The aim is to establish, by PET-OMat-S calculations in UPET, the share of Se replaced by Te at which the lattice parameter a of ZrTiSe4 (single layer) equals 3.84 Å to within 0.01 Å. Calculations can only be run at the following settings: 0, 37.5, 62.5, 87.5 and 100 %.

Starting at 62.5 %, the value obtained is 3.77 Å. The result falls short of the target, but one run cannot show the trend. A second run at 0 % gives 3.68 Å. That moved away from the target, so we went the other way, to 87.5 %, which gives 3.84 Å. The result is within tolerance of the target of 3.84 Å, and the search closes here.